Which of 13 point defects in crystals that contain selenium has a change in volume per atom of −1.31 %, within 0.10 %? The change in volume per atom is calculated with PBE+D3(BJ) in VASP for one candidate at a time.

For each candidate, the distance to the site's neighbours is already available from earlier calculations. Values are listed below.

```
candidate,crystal structure,defect,mean distance to neighbours (Å)
ZnCdSeS,R3m,25% P,2.3678
Sb4Se3S3,Pmc2_1,"As-doped, cell of 40 atoms",2.9302
ZrSnSe4,P-3m1,"Bi-doped, cell of 24 atoms",2.8335
Mo2SeS3,P3m1,"P-doped, cell of 24 atoms",2.4158
In4TeSe2S,P3m1,"Al-doped, cell of 32 atoms",2.5201
Al2SeS,P-6m2,"Sb-doped, cell of 32 atoms",2.6818
Sn4Se5S3,Cm,"Br-doped, cell of 24 atoms",2.8976
Sb2Te2Se,R-3m,25% I,3.2061
W3MoTe2Se6,P3m1,"As-doped, cell of 48 atoms",2.5648
WMoSe4,P-6m2,"N-doped, cell of 24 atoms",2.0044
WMoTe2Se2,P-6m2,"12.5% Bi, +1.2% biaxial strain in the (0001) plane",2.8734
TiSnSe4,P3m1,"V-doped, cell of 24 atoms",2.5570
Mo2TeSe3,P3m1,"Sc-doped, cell of 24 atoms",2.7187
```

Earlier results for point defects in crystals that contain selenium show that those with a larger distance to the site's neighbours mostly have a larger change in volume per atom. This guides the choice of candidates. Candidate 1, Sb2Te2Se with 25% I: change in volume per atom 2.93 %. A candidate with a smaller distance to the site's neighbours should bring the value down. The next one is ZnCdSeS with 25% P, whose distance to the site's neighbours is 2.3678 Å, and it gives −0.67 %. Too high. Next is N-doped WMoSe4, with the smaller distance to the site's neighbours of 2.0044 Å, giving −1.32 %. This crystal satisfies the search for −1.31 %. Total: three runs.